At what pressure does the band gap of Se (P3_221) come to 0.165 eV, within 0.005 eV? Calculations with LDA in CP2K will settle this. The calculations are limited to a fixed set of settings, namely 0, 0.5, 1 and 1.5 GPa, and no values in between are available.

Starting at 0.5 GPa, we find 0.225 eV. The result lies above the target, and one run alone does not tell us the direction. At 1.5 GPa we get 0.167 eV. With this the target of 0.165 eV is reached within the tolerance, and the search ends after two runs.